Which of 11 films with (110) faces has an ionisation energy of 2.726 eV, within 0.060 eV? We calculate ionisation energy for one candidate at a time, at the LDA level with GPAW. Crystal structures were relaxed beforehand with HSE06. As a starting point, the table below gives the band gap of each candidate from earlier calculations.

| candidate | crystal structure | film | band gap (eV) |
|---|---|---|---|
| Ba3ZnN2O(110) | P4/mmm | 14.4 Å | 0.2 |
| Sr2SnO4(110) | Cmce | 13.0 Å | 2.4 |
| Ga2GeTe(110) | I-42d | 8.4 Å | 0.6 |
| Cs4TlCl5(110) | I4 | 15.1 Å | 4.0 |
| Cu2SiS3(110) | Cmc2_1 | 16.3 Å | 1.4 |
| MgVO3(110) | Cmcm | 18.6 Å | 0.3 |
| SiN2(110) | Pa-3 | 6.3 Å | 0.6 |
| CdSn4Se5(110) | I4/m | 13.2 Å | 0.4 |
| AlWO4(110) | C2/m | 14.5 Å | 0.7 |
| Pb3TeSe2(110) | P2/m | 3.8 Å | 0.2 |
| In2GeTe(110) | I-42d | 6.8 Å | 0.4 |

For films with (110) faces, earlier results show that a larger band gap mostly goes with a higher ionisation energy. This trend guides the choice of the next candidate.

Starting with AlWO4(110) yields 5.696 eV. Next is Ba3ZnN2O(110), whose band gap of 0.2 eV is smaller. Its result is 2.704 eV. The result matches the target of 2.726 eV, so this crystal is the one sought.